This search runs through 10 crystals that contain indium to find a maximum zone-centre phonon frequency without LO shift of 463.76 cm⁻¹, allowing 20.00 cm⁻¹. Calculations with r2SCAN in the unnamed plane-wave code are done for one crystal at a time. Earlier calculations provide the following bulk modulus for the candidates.

| candidate | structure | bulk modulus (GPa) |
|---|---|---|
| Sc3InC | Pm-3m | 104.20 |
| Sc3In2N5 | I4/mmm | 200.69 |
| In4SbP3 | R3m | 59.07 |
| GaInO3 | R3c | 186.24 |
| In2CuAu | P-3m1 | 84.68 |
| LuGa2InO6 | P-3m1 | 194.42 |
| In5As2P3 | I-4m2 | 63.83 |
| ScIn3N4 | P3m1 | 142.27 |
| GaInCu2O4 | P-3m1 | 152.47 |
| InN | wurtzite | 139.56 |

Previous results for crystals that contain indium relate the two properties. Those with a higher bulk modulus mostly have a higher maximum zone-centre phonon frequency without LO shift, and this directs the choice.

The calculation for In4SbP3, the first candidate, yields 322.82 cm⁻¹. This is too low, so a crystal with a higher bulk modulus is next: Sc3InC, with 104.20 GPa. It gives 454.39 cm⁻¹. The result matches the target of 463.76 cm⁻¹ within the tolerance. This crystal is the one looked for.